This section seeks the volume per atom that brings the band gap of NaF (rock salt) to 8.35 eV within 0.02 eV, using a series of HSE06 calculations in the unnamed code. The set of settings at which calculations were possible is limited to 12.122, 12.123, 12.487, 12.541, 12.737 and 12.987 Å³.

At 12.541 Å³, the initial run yields 8.43 eV. As the value is too high and the direction of change is not yet known, a further calculation is performed at 12.487 Å³. It gives 8.45 eV. On a linear estimate from the last two points, the target should be reached at roughly 12.757 Å³. At 12.737 Å³, the nearest setting available, the calculation gives 8.34 eV. The target is thus reached within the tolerance, and the search ends here.